For BaScInSi2 (Cmmm), I searched for the biaxial strain in the (001) plane that brings the in-plane stress to −1.43 GPa ± 0.10 GPa. All runs used PBE in GPAW. In this setup, runs are possible only at -2.4, -1.2, +1.2 and +2.4 %.

I started at +2.4 % and obtained 0.82 GPa.

The last value was too high. Because more stretching needs more tensile stress, I chose −1.2 % for the next run, and it gave −0.78 GPa.

The linear estimate from the two latest runs is −2.7 %. Taking the nearest setting, −2.4 %, I obtained −1.43 GPa.

The result lies within the tolerance of the target, so no further runs are needed.